## A target ionisation energy among films with (11-20) faces

Here the question is which of 13 films with (11-20) faces has an ionisation energy of 6.13 eV, within 0.05 eV. To answer it, I calculate the ionisation energy with HSE06+D3(BJ) in VASP 6.6.1, one crystal at a time. For the structures themselves I relied on a prior relaxation with r2SCAN.

From earlier calculations I already know the band gap of each candidate:

```json
[
  {"candidate": "Ga2InSbAs2(11-20)", "crystal structure": "P3m1", "film": "4.3 Å", "band gap (eV)": 2.07},
  {"candidate": "InGaZnO4(11-20)", "crystal structure": "R3m", "film": "8.3 Å", "band gap (eV)": 2.97},
  {"candidate": "Al2GaIn2P5(11-20)", "crystal structure": "R3m", "film": "6.0 Å", "band gap (eV)": 1.31},
  {"candidate": "BaAgAs(11-20)", "crystal structure": "P6_3/mmc", "film": "4.6 Å", "band gap (eV)": 1.33},
  {"candidate": "ZnSe(11-20)", "crystal structure": "wurtzite", "film": "8.1 Å", "band gap (eV)": 3.23},
  {"candidate": "Cd2PCl(11-20)", "crystal structure": "R3m", "film": "10.8 Å", "band gap (eV)": 1.65},
  {"candidate": "Ga3In2As4P(11-20)", "crystal structure": "R3m", "film": "8.2 Å", "band gap (eV)": 1.77},
  {"candidate": "ZnHgTeS(11-20)", "crystal structure": "P3m1", "film": "6.5 Å", "band gap (eV)": 2.29},
  {"candidate": "CdHgSeS(11-20)", "crystal structure": "R3m", "film": "8.6 Å", "band gap (eV)": 1.89},
  {"candidate": "ZnCdO2(11-20)", "crystal structure": "P3m1", "film": "10.1 Å", "band gap (eV)": 2.02},
  {"candidate": "ZnHgTeSe(11-20)", "crystal structure": "P3m1", "film": "8.6 Å", "band gap (eV)": 1.88},
  {"candidate": "In3P2N(11-20)", "crystal structure": "P3m1", "film": "3.9 Å", "band gap (eV)": 2.55},
  {"candidate": "In2SbP(11-20)", "crystal structure": "P3m1", "film": "8.9 Å", "band gap (eV)": 1.65}
]
```

Earlier results on films with (11-20) faces link a larger band gap to a higher ionisation energy in most cases, and I rely on that when picking candidates.

First I calculate InGaZnO4(11-20), which gives 7.13 eV. The result lies above the target. Next I take ZnHgTeS(11-20), with a smaller band gap of 2.29 eV, and obtain 6.16 eV. This is the crystal I was looking for, so the search ends here.